A minimum direct gap of 2.34 eV, within 0.01 eV, was sought for Mg2Cd2I5Cl3 (single layer) by varying the biaxial strain in its plane. All runs were performed with PBE in VASP. Relaxation of the crystal structures had been carried out with PBEsol before these calculations. Runs are restricted to the settings 0, +1, +2 and +4 %.

The first run, at +1 %, gave 2.28 eV. As the value was too low and the direction of change was not yet known, a second run was made at +2 %. It gave 2.34 eV. This result is within the tolerance, so the search was concluded.